There are 9 candidates, all of them crystals that contain phosphorus. We want one with a shear modulus of 35 GPa, accurate to 4 GPa. The calculations use LDA, run in SIESTA.

Before starting, we collect the formation energy of each candidate. These results come from earlier calculations and appear in the table below.

<table>
<tr><th>candidate</th><th>structure</th><th>formation energy (eV/atom)</th></tr>
<tr><td>In4Sb3P</td><td>P-43m</td><td>-0.086</td></tr>
<tr><td>NaCaP</td><td>P-62m</td><td>-0.894</td></tr>
<tr><td>B2PN</td><td>Cm</td><td>-0.630</td></tr>
<tr><td>NbP</td><td>I4_1md</td><td>-1.120</td></tr>
<tr><td>GaAlP2</td><td>P-4m2</td><td>-0.503</td></tr>
<tr><td>InP</td><td>wurtzite</td><td>-0.199</td></tr>
<tr><td>BaPb2P2</td><td>P-3m1</td><td>-0.368</td></tr>
<tr><td>Ca4SbPO</td><td>I4mm</td><td>-1.905</td></tr>
<tr><td>Mg2PI</td><td>P3m1</td><td>-0.745</td></tr>
</table>

Among crystals that contain phosphorus, a higher formation energy mostly goes with a lower shear modulus. This is known from earlier results. It helps us choose the next candidate.

The search begins with NbP, which gives 112 GPa.

The last result lies above the target. We pick In4Sb3P, since its formation energy of -0.086 eV/atom is higher. Its result is 23 GPa.

The linear estimate gives a formation energy of -0.225 eV/atom. The best match left is InP, at -0.199 eV/atom. The calculation gives 33 GPa.

The value matches the target within the tolerance. This crystal is the one sought, found after three runs.